## Finding a target longitudinal speed of sound within crystals that contain copper

The question is which of 12 crystals that contain copper reaches a longitudinal speed of sound of 3.467 km/s, within 0.100 km/s. I compute the candidates one by one with PET-OMat-S in UPET. Earlier calculations provide the mean nearest-neighbour distance for each candidate, as follows.

<table>
<tr><th>candidate</th><th>mean nearest-neighbour distance (Å)</th></tr>
<tr><td>CuAuSn2 (Imm2)</td><td>2.677</td></tr>
<tr><td>ZrCu2PbSe4 (Pm)</td><td>2.519</td></tr>
<tr><td>Rb2CuPbBr6 (Fm-3m)</td><td>2.899</td></tr>
<tr><td>CuAgPt (P3m1)</td><td>2.667</td></tr>
<tr><td>Zn2InCuS4 (I-42m)</td><td>2.354</td></tr>
<tr><td>Cr2Cu2AsP (P4mm)</td><td>2.379</td></tr>
<tr><td>Y2TiCuO6 (P2_1/m)</td><td>2.025</td></tr>
<tr><td>TiAlCu (I4mm)</td><td>2.613</td></tr>
<tr><td>CuAu3Sn4 (P2/m)</td><td>2.770</td></tr>
<tr><td>Al3CuRu2 (Cmmm)</td><td>2.555</td></tr>
<tr><td>GaCuTeS (Pm)</td><td>2.394</td></tr>
<tr><td>NiCu4 (C2/m)</td><td>2.516</td></tr>
</table>

Among crystals that contain copper, those with a larger mean nearest-neighbour distance have mostly shown a lower longitudinal speed of sound in earlier results. I relied on this when selecting candidates. My first calculation is for Rb2CuPbBr6 and gives 2.778 km/s. Too low, so next comes CuAu3Sn4 with a smaller mean nearest-neighbour distance of 2.770 Å, giving 3.162 km/s. The last two results, joined by a straight line, suggest a mean nearest-neighbour distance of about 2.668 Å. I take CuAgPt (2.667 Å) as the nearest candidate left and get 4.061 km/s. A straight line through the last two results puts the target at a mean nearest-neighbour distance of about 2.735 Å. Of the remaining candidates, CuAuSn2 comes nearest (2.677 Å), and it gives 3.437 km/s. With this result, the search is complete. This is the crystal I was after.